Which of 14 crystals of space group I4mm that contain oxygen has a band gap of 1.587 eV, within 0.090 eV, is determined by calculating the band gap for one candidate at a time with PBE+D3(BJ) in VASP 6.6.1. For each candidate, the mean nearest-neighbour distance has been obtained in earlier calculations. The values are as follows.

\begin{tabular}{lr}
\hline
candidate & mean nearest-neighbour distance (Å) \\
\hline
ZnSnO2 & 2.11 \\
La3YI4O4 & 2.67 \\
Mg2SnPbO4 & 2.08 \\
Ca3TaPO7 & 2.01 \\
BiSb3Br4O4 & 2.53 \\
ZnSn3O4 & 2.10 \\
Bi4Br3ClO4 & 2.61 \\
ZnSn7O8 & 2.19 \\
Ca3TaBiO7 & 2.10 \\
CaZnSn2O4 & 2.09 \\
Ca3BiAsO7 & 2.09 \\
ZnCu3O4 & 1.95 \\
CuSnO2 & 2.06 \\
YBiTeO2 & 2.49 \\
\hline
\end{tabular}

The choice is guided by earlier results for crystals of space group I4mm that contain oxygen, in which a larger mean nearest-neighbour distance mostly came with a larger band gap.

For Ca3TaPO7, the first candidate, a band gap of 0.000 eV is obtained. A larger mean nearest-neighbour distance is sought because the last value is too low. The candidate BiSb3Br4O4 (2.53 Å) is taken and gives 1.564 eV. This crystal is therefore the one sought, and the search ends after two runs.